### The biaxial strain in the (0001) plane at which CdCO3 (R-3c) reaches a target minimum optical phonon frequency

This section records a search for the biaxial strain in the (0001) plane that brings the minimum optical phonon frequency of CdCO3 (R-3c) to 98.8 cm⁻¹, with a tolerance of 0.5 cm⁻¹. All runs use PBEsol in VASP. Calculations are available only at the following settings: 0, +1.5, +3 and +4.5 %.

A first calculation at 0 % gives 89.1 cm⁻¹.

With the first value too low at an end of the available range, all remaining settings lie on one side of it. Next comes +1.5 %, at which the result is 91.5 cm⁻¹.

The last step went the right way but not far enough, so the next run is at +4.5 %. It gives 99.1 cm⁻¹.

That is close enough to 98.8 cm⁻¹, and no further runs are made. In total three runs were needed.